PbZrO3 (cubic perovskite): determination of the pressure that yields a target mean nearest-neighbour distance

For PbZrO3 (cubic perovskite), the pressure is varied until the mean nearest-neighbour distance comes within 0.0020 Å of 2.2343 Å, with each setting calculated in VASP at the PBEsol level. The available settings are limited to 0, 2, 4, 6 and 8 GPa, and no runs are possible at other values.

The first run is made at 4 GPa and gives 2.2264 Å. So far the result is too low. It is known that pressure usually brings the atoms closer together. The search is therefore moved to 2 GPa, and 2.2346 Å is obtained.

The search therefore ends, the target of 2.2343 Å having been reached within the tolerance after two runs. An exact value of 2.2343 Å is expected at roughly 2.07 GPa, as estimated by interpolation between runs.